At which strain along [1-100] under uniaxial stress does the volume per atom of Ni (hcp) come to 10.899 Å³, within 0.007 Å³? I tried to answer this with MACE-MPA-0 calculations in MACE. I could only run the calculations at -1.6, -0.8, 0, +0.8 and +1.6 %, so the answer has to come from those settings.

My first run, at +1.6 %, gives 10.966 Å³. So far the value was too high. It is well established that stretching a crystal usually gives it more volume, so the next setting to try was 0 %, and it gave 10.897 Å³. This is within the tolerance, so the search is over. Interpolated between the runs, the point of exactly 10.899 Å³ comes at about +0.046 %.